## How the pressure sets the volume per atom of ScTaO4 (P-4m2)

We set out to find which pressure gives ScTaO4 (P-4m2) a volume per atom of 10.160 Å³, within 0.010 Å³, by calculating with PBEsol in Quantum ESPRESSO. Only certain settings are open to the calculations here, namely 0, 1.5, 3 and 4.5 GPa.

A first calculation at 0 GPa comes out at 10.380 Å³. Because pressure lowers the volume per atom, a value that is too high points towards 1.5 GPa. Running that setting yields 10.301 Å³. If the last two results are joined by a straight line, the target lies at about 4.2 GPa. The nearest setting available, 4.5 GPa, gives 10.154 Å³. That is within the tolerance, so the search stops here.